This search covers 12 crystals that contain sodium. The target transverse speed of sound is 1.045 km/s, within 0.100 km/s. Candidates are calculated one after the other with PET-MAD-S 1.6 in UPET 0.3.1.

Known mean atomic mass of the candidates:

```
candidate                   mean atomic mass (u)
Na6BiP (P-6m2)                             47.24
NaF (rock salt)                            20.99
NaMgBi (P4/nmm)                            85.42
NaLi2Si (I4/mmm)                           16.24
Cs2NaAlCl6 (Fm-3m)                         52.85
NaBr (rock salt)                           51.45
Na2CdAu4S4 (Ibam)                          97.68
Na3SiH7 (P4/mbm)                            9.46
Na4BrF3 (Pm-3m)                            28.61
CsNaGeH6 (F-43m)                           26.06
NaMoSe3 (cubic perovskite)                 71.17
Na6BiAs (P-6m2)                            52.73
```

For crystals that contain sodium, earlier results link mean atomic mass and transverse speed of sound. A higher mean atomic mass mostly comes with a lower transverse speed of sound. The choice below follows this.

NaMgBi is calculated first. The transverse speed of sound is 1.923 km/s. Too high. So the next candidate has a higher mean atomic mass. This is Na2CdAu4S4, at 97.68 u. Result: 0.972 km/s. It meets the target of 1.045 km/s within the tolerance. The search stops after two runs.